Finding the biaxial strain in the (001) plane that gives AlCuAsBr (I2_12_12_1) a chosen mean nearest-neighbour distance

Using PBE in VASP, we look for the biaxial strain in the (001) plane that brings the mean nearest-neighbour distance of AlCuAsBr (I2_12_12_1) to 2.376 Å, within 0.001 Å. Runs are available at -1.6, -0.8, 0, +0.8 and +1.6 % and at no other setting, so the answer must be one of these.

We begin at 0 %, which gives 2.388 Å.

The last value is too high, and stretching a crystal usually moves its atoms apart. So we step to −0.8 %, where the calculation returns 2.381 Å.

A straight line through the last two runs reaches the target at about −1.37 %. The nearest available setting is −1.6 %, which gives 2.376 Å.

The result matches 2.376 Å within the tolerance, which ends the search.

For reference, the table sets out all the runs so far, from first to last.

\begin{tabular}{lr}
\hline
strain (\%) & mean nearest-neighbour distance (Å) \\
\hline
0 & 2.388 \\
-0.8 & 2.381 \\
-1.6 & 2.376 \\
\hline
\end{tabular}